### Finding the biaxial strain in the (111) plane that gives MgO (rock salt) the desired maximum zone-centre phonon frequency without LO shift

The search described below seeks the biaxial strain in the (111) plane at which MgO (rock salt) has a maximum zone-centre phonon frequency without LO shift of 375.52 cm⁻¹, within 4.00 cm⁻¹, with every run done with r2SCAN in the unnamed plane-wave code. Runs are available at -1.5, 0, +1.5 and +3 % and at no other settings, which means the setting in question can only be one of these.

A first calculation at 0 % yields 398.93 cm⁻¹. As the result is too high and the direction of change is not yet known, the next run is placed at -1.5 %, which yields 423.84 cm⁻¹. From a straight line through the last two runs, the target should be reached at about +1.4 %. The next run is therefore made at +1.5 %, the nearest setting available, and gives 375.31 cm⁻¹. This satisfies the tolerance, and the search is complete.